The question is which of 11 crystals of space group R32 has an elastic constant C44 of 260 GPa. A tolerance of 6 GPa is allowed. Each candidate is calculated one at a time with HSE06 in the unnamed code. The table gives the formation energy for each candidate. These values come from earlier calculations.

```
candidate  formation energy (eV/atom)
VW2N3                         -0.5282
Al2Ru3Mo3                     -0.2489
TaV2N3                        -1.2892
Pd3Se2                        -0.4048
TaW2N3                        -0.4399
Ta2VN3                        -1.2867
Al5Mo                         -0.2687
TaMo2N3                       -0.6013
Al2W3Mo3                      -0.1527
TaNb2N3                       -1.2952
VMo2N3                        -0.6325
```

The choice rests on earlier results for crystals of space group R32. There, a higher formation energy mostly comes with a lower elastic constant C44.

First candidate: VW2N3, with an elastic constant C44 of 199 GPa. Too low. The next candidate needs a lower formation energy. We take VMo2N3, at -0.6325 eV/atom. The result is 193 GPa. VMo2N3 breaks the rule of thumb. Its result moved away from the target. The formation energy does not settle the matter alone. We keep searching. To raise the result, the next candidate needed a lower formation energy. Ta2VN3, with -1.2867 eV/atom, gave 263 GPa. That is the crystal we wanted. The search took three runs.